Search over share of Sc replaced by Al for the lattice parameter b of Sc3InN4 (Pmmm)

Goal: find the share of Sc replaced by Al at which the lattice parameter b of Sc3InN4 (Pmmm) reaches 4.2609 Å, within 0.0100 Å. Calculated with r2SCAN in the unnamed code. Settings are limited to 0, 33.3, 66.7 and 100 %. Other values cannot be run.

Run 1, at 33.3 %, gives 4.4801 Å. Over the target. A second setting is needed, 0 %. Result is 4.5469 Å. Direction was wrong. Other side, 66.7 %, gives 4.3650 Å. Step helped, but too small. Continued to 100 %. Value: 4.2557 Å. Close enough to 4.2609 Å. Search done after four runs.